Among 13 point defects in crystals that contain oxygen, which one has a maximum gap near the Fermi level of 2.77 eV, within 0.10 eV? PBE calculations in VASP 6.6.1 are run for one candidate at a time.

The table below gives the change in volume per atom of every candidate. These values come from earlier calculations.

| candidate | crystal structure | defect | change in volume (%) |
|---|---|---|---|
| TaAlO4 | I4_1md | Zn-doped, cell of 36 atoms | 2.0 |
| AlGaO3 | Cm | 8.33% N | 1.2 |
| AlInCu2O4 | C2/m | Ge-doped, cell of 32 atoms | 2.3 |
| ZnSnO3 | R32 | 25% Ag | 3.1 |
| ZrO2 | P2_1/c | 6.25% N | 0.6 |
| ScZnInO4 | Imma | Ga-doped, cell of 28 atoms | -1.4 |
| AgIO4 | I-42m | 25% Te, −1% biaxial strain in the (001) plane | 2.0 |
| BaZrO3 | P4/mmm | 5.56% Cl, +1.5% biaxial strain in the (001) plane | 0.9 |
| CaMoO4 | I4_1/a | 6.25% N | 0.7 |
| Ba3SrNb2O9 | P-3m1 | Ta-doped, cell of 30 atoms | -0.1 |
| NaNO3 | R-3c | Ca-doped, cell of 40 atoms | 0.2 |
| Mg3Zn5O8 | Imm2 | Bi-doped, cell of 32 atoms | 4.0 |
| SiGe3O8 | Pmmm | Bi-doped, cell of 36 atoms | 5.7 |

For point defects in crystals that contain oxygen, earlier results indicate that the maximum gap near the Fermi level is mostly smaller where the change in volume per atom is larger. The search uses this to decide which candidate to try. Run 1 is Ca-doped NaNO3. Its maximum gap near the Fermi level comes out as 2.89 eV. Too high, so the search moves to a larger change in volume per atom. ZrO2 with 6.25% N has 0.6 % and gives 2.79 eV. This crystal meets the target. Done.